We seek the biaxial strain in the (0001) plane at which PbSbAsO6 (P-31c) has a minimum direct gap of 3.29 eV, within 0.04 eV. The calculations use r2SCAN+rVV10 in VASP. The crystal structures were relaxed beforehand with PBEsol. Only the following settings can be computed: -2.4, -1.2, 0, +1.2 and +2.4 %.

A run at 0 % comes first. It returns 2.85 eV.
This is too low. One run does not show which way to go. A second run at +2.4 % gives 2.41 eV.
The linear estimate from the last two runs is about -2.4 %. We run the nearest setting, -2.4 %. The result is 3.27 eV.
This matches the target of 3.29 eV within the tolerance. The search ends after three runs.